### Screening films that contain aluminium by electron affinity

Using r2SCAN in the unnamed code, I calculated the electron affinity for one candidate at a time, to find which of 9 films that contain aluminium reaches 3.847 eV within 0.050 eV. From earlier calculations, the band gap of every candidate is already known. The values are as follows.

\begin{tabular}{lrrr}
\hline
candidate & crystal structure & film & band gap (eV) \\
\hline
Al4GaAs5(010) & Cm & 6.0 Å & 0.65 \\
Al2Ga3SbP4(11-20) & R3m & 7.9 Å & 1.23 \\
AlGaSbP(11-20) & R3m & 6.3 Å & 0.41 \\
Cs3AlF6(110) & Fm-3m & 13.0 Å & 5.89 \\
AlAgO2(10-10) & P6\_3/mmc & 7.5 Å & 1.48 \\
Al4GaAsP4(11-20) & R3m & 5.8 Å & 0.70 \\
AlGaInAs3(010) & – & 10 Å, As at the surface & 1.15 \\
Al4C3(11-20) & R-3m & 5.0 Å & 0.48 \\
Al3SbAs2(11-20) & P3m1 & 4.1 Å & 2.13 \\
\hline
\end{tabular}

Earlier results for films that contain aluminium show that those with a larger band gap mostly have a smaller electron affinity. I used this to guide the choice of candidates. Starting with Cs3AlF6(110), I obtained an electron affinity of 0.902 eV. Since this falls short of the target, I turned to a crystal with a smaller band gap, namely AlAgO2(10-10) (1.48 eV), and obtained 3.817 eV. That result identifies the crystal I was looking for, and no further candidates were examined.